## Strain along [001] under uniaxial stress and the density of CaNi2P2 (I4/mmm)

For CaNi2P2 (I4/mmm), we look for the strain along [001] under uniaxial stress at which the density equals 5.22 g/cm³ within a tolerance of 0.01 g/cm³. The answer is found by running PBEsol calculations in Quantum ESPRESSO at several settings. The settings available for runs are 0, +1.2, +2.4 and +3.6 %, and each run uses exactly one of them.

At 0 %, the starting point, the calculation yields 5.28 g/cm³. The value so far was too high, and since stretching a crystal usually lowers its density, the search moved to +2.4 %, which gave 5.22 g/cm³. This is within the tolerance of the target, so the search ended here after two runs.